Goal: a band gap of 1.6 eV, to within 0.1 eV. The candidates are 8 crystals that contain gallium. PW91 calculations in FLEUR are run for one at a time. Each crystal structure was first relaxed with PBEsol, then used in these calculations. We already have the mean atomic mass for all candidates:

| candidate | mean atomic mass (u) |
|---|---|
| YGaN2 (R-3m) | 46.7 |
| AlGaSbAs (P3m1) | 73.3 |
| LaGaInPd (Cmmm) | 107.5 |
| AlGa2BN4 (Pm) | 29.2 |
| GaAs (rock salt) | 72.3 |
| Li2GaPTe (P4/mmm) | 48.4 |
| AlGa3As2P2 (Cm) | 56.0 |
| NbGaNi2 (P4/mmm) | 70.0 |

For crystals that contain gallium, earlier results help. When the mean atomic mass is higher, the band gap is mostly smaller. The choice follows this trend.

First up: NbGaNi2, with a band gap of 0.0 eV. The value is below the target. Next is AlGa2BN4, with a lower mean atomic mass of 29.2 u. It gives 2.6 eV. By a straight line through the last two points, the target needs a mean atomic mass near 44.9 u. YGaN2 is closest, at 46.7 u, and gives 1.6 eV. It meets the tolerance. This crystal is the answer, found after three runs.